This search covers 8 crystals of three elements. We seek an effective electron mass of 0.30 mₑ within 0.02 mₑ. Each candidate is calculated in turn with r2SCAN+rVV10 in VASP. We used structures relaxed with LDA.

The band gap of the candidates, from earlier calculations, is listed below.

| candidate | band gap (eV) |
|---|---|
| MgGeN2 (Pna2_1) | 3.494 |
| GdScO3 (P3m1) | 3.979 |
| In3AsP2 (P6_3mc) | 0.859 |
| In4AsP3 (Amm2) | 0.940 |
| MgPbS2 (R3m) | 1.365 |
| GaAlSb2 (Cm) | 0.660 |
| Al4AsP3 (Amm2) | 1.562 |
| Al2CdTe4 (I-4) | 2.022 |

For crystals of three elements, band gap and effective electron mass mostly rise together in earlier results. A larger band gap therefore suggests a larger effective electron mass.

The first candidate is In4AsP3. Its effective electron mass comes out at 0.07 mₑ.

Since the value is too low, we try Al4AsP3. Its band gap of 1.562 eV is larger. The result is 0.30 mₑ.

The result is close enough to 0.30 mₑ, so this is the crystal looked for.